# Matching a wanted band gap within a set of crystals of space group P-43m

We search 12 crystals of space group P-43m for a band gap of 1.02 eV, within 0.08 eV, running PBEsol+D3(BJ) in SIESTA for one candidate at a time.

The table below lists the formation energy for each candidate, taken from earlier calculations.

```
candidate	formation energy (eV/atom)
SiSn3C4	0.5669
Si3SnC4	0.0573
Na7LiO4	-1.4397
Li4SO	-1.4145
GaAl3As4	-0.3579
AlGa3P4	-0.3928
Ga3AlAs4	-0.3079
Ag4SO	0.1032
Na5Li3Te4	-0.9268
Li3SbO4	-1.3622
Na5Li3O4	-1.5241
Al3GaP4	-0.4648
```

Earlier results for crystals of space group P-43m show that those with a higher formation energy mostly have a smaller band gap. We use this to guide the choice.

Candidate one: Ag4SO. Result: 0.90 eV. The result is below the target, which points to a crystal with a lower formation energy. For Ga3AlAs4, with a formation energy of −0.3079 eV/atom, the value obtained is 0.97 eV. That matches the target within the tolerance. This crystal is the one we were looking for.